The exercise asked which of 9 films with (110) faces that contain nitrogen had an ionisation energy of 5.57 eV, within 0.10 eV. The ionisation energy was calculated with PBEsol in GPAW, one candidate at a time. All crystal structures had been relaxed beforehand with PBE.

Before the search, we gathered the band gap of each candidate from earlier calculations:

```
candidate       crystal structure                   film  band gap (eV)
BN(110)                         –  9 Å, B at the surface          2.209
GaN(110)              zinc blende                  8.0 Å          1.444
ScAlN2(110)                P4/mmm                  8.7 Å          1.318
MgHfN2(110)                 I-42d                  8.6 Å          1.322
NbNO(110)                  I4_1md                  7.0 Å          1.775
LiNO2(110)                   Imm2                 13.9 Å          2.007
YN(110)                 rock salt                  3.5 Å          0.897
Al2Ga2PN3(110)               Fmm2                 11.9 Å          0.896
YScInN3(110)                 I4mm                  4.7 Å          0.486
```

For films with (110) faces that contain nitrogen, earlier results indicated that a larger band gap mostly went with a higher ionisation energy. We used this to choose among the candidates.

A first run was made for MgHfN2(110), giving 4.00 eV. Since the value was below the target, the search moved to a larger band gap with BN(110), at 2.209 eV, which gave 6.70 eV. Drawing a straight line through the last two results, we estimated that the target lay at a band gap of about 1.838 eV. The closest remaining candidate was NbNO(110) (1.775 eV), which gave 6.35 eV. The last value exceeded the target, so GaN(110), with its smaller band gap of 1.444 eV, was calculated next, giving 5.81 eV. After four runs, the search was stopped. The results gathered and the guiding rule placed the band gap of the wanted crystal between 1.322 eV and 1.444 eV, but no remaining candidate had a value there. Of the crystals computed, GaN(110) came closest, with 5.81 eV.